# Search among lead-doped crystals for a target substitution energy

Candidates: 14 lead-doped crystals. Wanted: a substitution energy of 6.3 eV, allowing 0.2 eV. Each is calculated in turn with PBEsol in VASP.

Previously calculated distance to the site's neighbours per candidate:

| candidate | crystal structure | defect | mean distance to neighbours (Å) |
|---|---|---|---|
| Li2O | antifluorite | Pb-doped, cell of 24 atoms | 2.34 |
| ScInN2 | R-3m | Pb-doped, cell of 28 atoms | 2.39 |
| TiAlCo4 | F-43m | Pb-doped, cell of 24 atoms | 2.82 |
| AlGa2In2Sb5 | Imm2 | Pb-doped, cell of 30 atoms | 2.94 |
| Zr2TaNbN4 | Pmm2 | Pb-doped, cell of 32 atoms | 2.42 |
| NaScO2 | R-3m | Pb-doped, +4.5% biaxial strain in the (0001) plane, cell of 28 atoms | 2.59 |
| YNiBi | half-Heusler | Pb-doped, cell of 24 atoms | 2.78 |
| TiAlNi2 | Heusler | Pb-doped, cell of 32 atoms | 2.67 |
| SrAl2Si2 | P-3m1 | Pb-doped, cell of 30 atoms | 2.72 |
| In4AsP3 | R3m | Pb-doped, cell of 32 atoms | 2.68 |
| InBr | Cmcm | Pb-doped, cell of 24 atoms | 3.27 |
| InAlN2 | R3m | Pb-doped, cell of 28 atoms | 2.32 |
| GaCuSn2O6 | R3 | Pb-doped, cell of 40 atoms | 2.40 |
| Al3GaO6 | R3 | Pb-doped, cell of 40 atoms | 2.26 |

Within lead-doped crystals, earlier results suggest that a larger distance to the site's neighbours mostly means a lower substitution energy. Candidates picked with that in mind.

Started with Pb-doped AlGa2In2Sb5. Its substitution energy comes out at 1.0 eV.

Too low, so next a crystal with a smaller distance to the site's neighbours: Pb-doped Li2O (distance to the site's neighbours 2.34 Å), which gives 6.7 eV.

From a linear estimate the target should lie at a distance to the site's neighbours of about 2.38 Å. The nearest candidate still untried is Pb-doped ScInN2, at 2.39 Å, which gives 6.8 eV.

This went the wrong way. Pb-doped ScInN2 does not follow the rule, so there is more to it than the distance to the site's neighbours. Search continues. Result above target. Next candidate Pb-doped Zr2TaNbN4, whose distance to the site's neighbours of 2.42 Å is larger. It gives 6.4 eV.

This is the crystal sought (target 6.3 eV). Search stopped after four runs.